Among 12 crystals that contain germanium, one with a volume per atom of 14.5 Å³ to within 0.6 Å³ is sought. Each candidate in turn is calculated with PW91 in GPAW. The search can draw on the mean atomic mass of each candidate, already known and given in the table below.

| candidate | structure | mean atomic mass (u) |
|---|---|---|
| TiGe | P6_3/mmc | 60.25 |
| Ti4Al3Si4Ge | C2 | 38.12 |
| SiGe3 | P3m1 | 61.49 |
| Si2Ge3C | I-4m2 | 47.68 |
| GeO2 | P3_121 | 34.88 |
| MnNi2Ge | Heusler | 61.24 |
| TiGeO4 | Cmmm | 30.75 |
| Si4Ge3C | P-43m | 42.78 |
| Cs2GeCl6 | Fm-3m | 61.24 |
| SiGe4Sn3 | P-43m | 84.34 |
| Si2GeC | P-4m2 | 35.20 |
| Ti2AlSi2Ge | C2 | 41.92 |

Previous results for crystals that contain germanium show mean atomic mass and volume per atom rising mostly together, those with a higher mean atomic mass having a larger volume per atom. This guides the selection. The calculation for the first candidate, Si2GeC, yields 15.4 Å³. This is too high, so a crystal with a lower mean atomic mass comes next: GeO2, with a mean atomic mass of 34.88 u. It gives 14.4 Å³. It is thus the crystal that was looked for.